## Finding the share of Pb replaced by Al at which GePb (zinc blende) attains a target lattice parameter a

I searched for the share of Pb replaced by Al at which the calculated lattice parameter a of GePb (zinc blende) equals 6.31 Å within 0.01 Å. All runs used PBEsol in GPAW. I could run the calculations only at the following settings: 0, 6.25, 12.5 and 25 %.

At 6.25 %, the first calculation yielded 6.26 Å. The value was too low. Since one run alone does not indicate the direction, a second run followed at 0 %, giving 6.31 Å. This falls within the tolerance, and the search was complete.